We are looking among 10 crystals of space group I4/m for one with a volume per atom of 12.27 Å³, give or take 0.20 Å³. Candidates are calculated one by one with MACE-MPA-0 in MACE. For reference, the known values of mean atomic mass are:

```json
[
  {"candidate": "La6In8ICl", "mean atomic mass (u)": 119.65},
  {"candidate": "TiAu4", "mean atomic mass (u)": 167.15},
  {"candidate": "CaWPb2O6", "mean atomic mass (u)": 73.43},
  {"candidate": "SnO2", "mean atomic mass (u)": 50.24},
  {"candidate": "Ba2NbBiO6", "mean atomic mass (u)": 67.25},
  {"candidate": "Co4NiSi10", "mean atomic mass (u)": 38.35},
  {"candidate": "Sr2TiIrO6", "mean atomic mass (u)": 51.13},
  {"candidate": "Ca2NbRuO6", "mean atomic mass (u)": 37.01},
  {"candidate": "PbTiO3", "mean atomic mass (u)": 60.61},
  {"candidate": "HfRuSn2O6", "mean atomic mass (u)": 61.30}
]
```

Earlier results for crystals of space group I4/m show that a higher mean atomic mass mostly goes with a larger volume per atom. We use that to guide the choice.

1. The first candidate is HfRuSn2O6, and its volume per atom comes out at 13.24 Å³.
2. The result is above target, so a lower mean atomic mass is called for. Sr2TiIrO6 has 51.13 u and comes out at 12.52 Å³.
3. A straight line through the last two results puts the target at a mean atomic mass of about 47.60 u. Of the crystals left, SnO2 comes nearest, at 50.24 u, and it gives 15.59 Å³.
4. The result for SnO2 goes the opposite way from what the rule of thumb suggests. Clearly more than mean atomic mass is at play here. We keep going. Since the value is too high, we try Ca2NbRuO6, which has a lower mean atomic mass of 37.01 u. Result: 12.31 Å³.

That matches the target of 12.27 Å³, and the search ends with this crystal.